## Sr2TaBiO6 (R-3): adjusting biaxial strain in the (0001) plane to reach a set minimum direct gap

To find the biaxial strain in the (0001) plane at which the minimum direct gap of Sr2TaBiO6 (R-3) comes to 2.26 eV within 0.01 eV, we ran LDA calculations in FLEUR. We did not relax the structures again. They had been relaxed earlier with PBEsol. Runs were only possible at 0, +1, +2 and +3 %.

At 0 %, the first calculation gave 2.32 eV. After the first run at the end of the range gave too high a value, the only settings left were on one side of it. We ran +1 % next. The result was 2.26 eV. The value was within the tolerance, so we stopped after two runs.